Which of these 9 crystals with the spinel structure has a band gap of 1.53 eV, to within 0.20 eV? We work through them one at a time with mBJ in VASP. The atomic positions and cell shapes used here were obtained earlier with PBEsol.

Below is the mean atomic mass of each candidate, known before the search starts.

| candidate | mean atomic mass (u) |
|---|---|
| Mg2GeO4 | 26 |
| ZnAl2O4 | 26 |
| Mg2SnO4 | 33 |
| Mg2SiO4 | 20 |
| MgAl2O4 | 20 |
| In2CdO4 | 58 |
| MgIn2S4 | 55 |
| Ge2SiN4 | 33 |
| MgCr2Se4 | 63 |

Earlier results tell us that for crystals with the spinel structure, the band gap is mostly smaller when the mean atomic mass is higher. That guides the choice here.

1. First up is Ge2SiN4, with a result of 3.11 eV.
2. That is too high, so next we take a crystal with a higher mean atomic mass: MgIn2S4, whose mean atomic mass is 55 u. It gives 3.01 eV.
3. The result is above the target. We move to a higher mean atomic mass and pick MgCr2Se4 (63 u), which gives 1.46 eV.

That meets the target of 1.53 eV within the tolerance, and the search stops here.